## Finding a crystal with a target band gap among crystals of space group Amm2 that contain selenium

We look for a band gap of 1.44 eV, within 0.07 eV, among 12 crystals of space group Amm2 that contain selenium, calculating one candidate at a time with PBEsol in the unnamed code.

Earlier calculations give the formation energy of each candidate:

```
candidate,formation energy (eV/atom)
ScBi3Se2O4,-1.4824
MgZnCd2Se4,-0.7425
Sn5PbSe2S4,-0.4625
Sc3BiSe2O4,-2.4474
Zn7HgTe2Se6,-0.5301
Nb6PbSe16,-0.4468
Mg7PbTe2Se6,-0.9805
YBi3Se2O4,-1.5498
Mg7HgTe2Se6,-0.9777
AlWSeS3,-0.5258
Be7HgTe2Se6,-0.5783
AlWSe3S,-0.4019
```

Earlier results show a rule for crystals of space group Amm2 that contain selenium: if the formation energy is higher, the band gap is mostly smaller. The choice follows this rule.

1. Candidate one is ScBi3Se2O4, and its band gap is 1.30 eV.
2. The result is below the target, so we move to a lower formation energy. The crystal YBi3Se2O4, at -1.5498 eV/atom, gives 1.45 eV.

So this is the crystal we wanted, found after two runs.